The question is what thickness of a film with (110) faces brings the minimum direct gap of InN (zinc blende) to 0.78 eV, give or take 0.05 eV. It is settled by PBE calculations in SIESTA 5.4.2. Crystal structures were relaxed with PBEsol before these calculations. The available settings are 3.5, 7, 10.6 and 14.1 Å, and no others.

The search begins at 3.5 Å, which gives 1.41 eV.

Since the first run sat at the edge of the available settings and its value was too high, the remaining settings all lie on one side. Of these, 7 Å is tried next and gives 0.79 eV.

The result is within the tolerance. The search is complete after two runs.